Search over 14 crystals of space group Imm2 that contain nitrogen for a bulk modulus of 81.1 GPa, within 10.0 GPa. Method: MACE-MPA-0. Program: MACE. One candidate per run. Formation energy for each candidate, from earlier calculations:

```
candidate	formation energy (eV/atom)
ZrHfMoN3	-1.11
ZrTiVN3	-1.47
Ti3MoN2	-1.12
TaCrN2	-0.76
AlGa2In2N5	-0.46
Hf3MoN2	-1.07
SrGe6N8	-0.23
HfTiCrN3	-1.32
ZrHfVN3	-1.36
TiTaN2	-1.28
In3SbPN	0.06
NbVN2	-0.92
Al5P3N2	-0.77
Al3P2N	-0.79
```

For crystals of space group Imm2 that contain nitrogen, earlier results indicate that the bulk modulus is mostly lower where the formation energy is higher. The search uses this to decide which candidate to try. Starting with TaCrN2 gives a bulk modulus of 267.4 GPa. The result is above the target. In3SbPN has a higher formation energy (0.06 eV/atom) and is tried next. It gives 66.0 GPa. This is too low. The next candidate is SrGe6N8, whose formation energy is lower, at -0.23 eV/atom. It gives 82.5 GPa. This is the one that was looked for, with the target of 81.1 GPa met.